### Which of the crystals of space group C2/m meets a target volume per atom?

Among 9 crystals of space group C2/m, we seek one with a volume per atom of 14.662 Å³ to within 0.700 Å³, calculating the volume per atom with PBEsol in VASP for one candidate at a time.

Each candidate is listed below together with its mean atomic mass, which is known beforehand.

```
candidate    mean atomic mass (u)
KY2AgO4                        49
SrCaMg4Sb4                     71
TiVN2                          32
Co3AuSn4                      106
ZrNb2N3                        53
Mg4ZrHfO8                      35
Zn3As2S2Cl8                    46
Hf2Ti3O10                      44
TaAl                          104
```

Among crystals of space group C2/m, previous calculations show that a higher mean atomic mass generally accompanies a larger volume per atom. The selection is informed by this correlation. The initial calculation, for TiVN2, returns a volume per atom of 8.930 Å³. With the value too low, a higher mean atomic mass is sought, and KY2AgO4 (49 u) is selected. It returns 14.826 Å³. Agreement with 14.662 Å³ is achieved within the tolerance, identifying this crystal as the one sought.